What share of S replaced by Te puts the volume per atom of AgCSN (R3m) at 22.7 Å³? Within 0.3 Å³ is good enough. We try settings one by one with r2SCAN in the unnamed code. Runs are possible at 0, 33.3, 66.7 and 100 %. That's the full list.

Start with 66.7 %. It comes out at 27.0 Å³. That's too high. One run doesn't tell us which way to go. So we try 33.3 % next. It gives 24.7 Å³.

A linear estimate from the last two runs says about 4 %. Closest available is 0 %. It gives 22.7 Å³. That is close enough to 22.7 Å³. The search is done after three runs.